# Control of transverse strain in Co2NiAg (P3m1) by strain along [0001] under uniaxial stress

Problem: determine the strain along [0001] under uniaxial stress that gives Co2NiAg (P3m1) a transverse strain of 0.296 % ± 0.030 %. Method: EAM, as run in LAMMPS 22 Jul 2025. The admissible settings are -1, -0.5, +0.5 and +1 %, and no values between them are computed.

We begin at -0.5 %, which yields 0.133 %. The value so far is too low. Since a crystal that is stretched in one direction usually shrinks across it, the next setting is -1 %, which gives 0.279 %. Since this value is within the tolerance, no further run is needed. In total, the search took two runs.